We want to find the pressure at which Al2Cu (I4/mcm) has a mean nearest-neighbour distance of 2.510 Å, to within 0.002 Å. The calculations are done with PBEsol in the unnamed plane-wave code. Each run must use one of the settings 0, 2.5, 5 and 7.5 GPa. Other settings are not available.

Run 1 is made at 7.5 GPa. Result: 2.460 Å.

Known from physics: pressure usually brings the atoms closer together. With the current value too low, the search moves to 2.5 GPa and obtains 2.491 Å.

The last two runs, joined by a straight line, point to roughly −0.6 GPa. At 0 GPa, the nearest setting available, the result is 2.509 Å.

Since this value is within the tolerance, we stop here, after three runs.